We search for the pressure at which the lattice parameter a of Hf2SnPbO6 (P4/mmm) equals 4.0397 Å within 0.0030 Å, using PBEsol in VASP. Runs can only be done at 0, 3, 6 and 9 GPa. Nothing in between is available.

Starting at 0 GPa, the calculation returns 4.1007 Å. We know that pressure usually shortens the lattice parameters. With the value so far too high, the next setting to try is 6 GPa. It gives 4.0587 Å.

A straight line through the two latest runs crosses the target at about 8.7 GPa. The run at 9 GPa, nearest to this, gives 4.0398 Å. That is close enough to the target of 4.0397 Å, so the search stops here after three runs.